Searching crystals of space group C2 that contain oxygen for a crystal with a given band gap

Among 15 crystals of space group C2 that contain oxygen, we look for a band gap of 4.09 eV within 0.20 eV, running PBEsol calculations in GPAW for one candidate at a time. Before these calculations, PBE relaxes all crystal structures. We already know the mean atomic mass of all candidates, as the following table shows.

| candidate | mean atomic mass (u) |
|---|---|
| LiScAs2O7 | 28.52 |
| YInGe2O7 | 41.91 |
| GePb2O6 | 64.78 |
| Al3As2PO12 | 25.21 |
| Li2AlInW4O16 | 47.79 |
| Al2GaP3O12 | 22.70 |
| B3BiO6 | 33.74 |
| YScSi2O7 | 27.46 |
| SiSn2CO8 | 33.79 |
| Bi2AsPO8 | 54.32 |
| SiSn2PbO8 | 50.06 |
| TiGe2O6 | 32.12 |
| HfSi2O6 | 36.74 |
| ZrSi2O6 | 27.04 |
| Si2GeCO8 | 22.40 |

The search relies on earlier results for crystals of space group C2 that contain oxygen, in which a higher mean atomic mass mostly comes with a smaller band gap.

We start with SiSn2PbO8, which gives 0.40 eV. The last value lies below the target, so the next candidate needs a lower mean atomic mass. We choose Si2GeCO8 (22.40 u), which gives 4.42 eV. By linear estimate from the last two results, the target lies near a mean atomic mass of 24.67 u. The closest remaining candidate, Al3As2PO12 at 25.21 u, gives 3.99 eV. This crystal meets the criterion, and the search closes.